Calculations with PBEsol in the unnamed code were used to find the biaxial strain in the (0001) plane at which Ge3Sn (P-3m1) attains a volume per atom of 25.65 Å³, within 0.10 Å³. Runs are restricted to the settings 0, +1.5, +3 and +4.5 %.

The first run, at +3 %, gave 26.96 Å³. The result up to this point was too high. This, together with the fact that stretching a crystal usually gives it more volume, led to +1.5 % being calculated next, and 26.30 Å³ was obtained. A straight line through the last two runs reaches the target at about 0.0 %. The nearest available setting, 0 %, gave 25.67 Å³. The value agrees with the target of 25.65 Å³ within the tolerance, and the search was therefore stopped after three runs.

The calculations described above are collected in the table that follows, in the order in which they were made.

```
strain (%)  volume per atom (Å³)
3                          26.96
1.5                        26.30
0                          25.67
```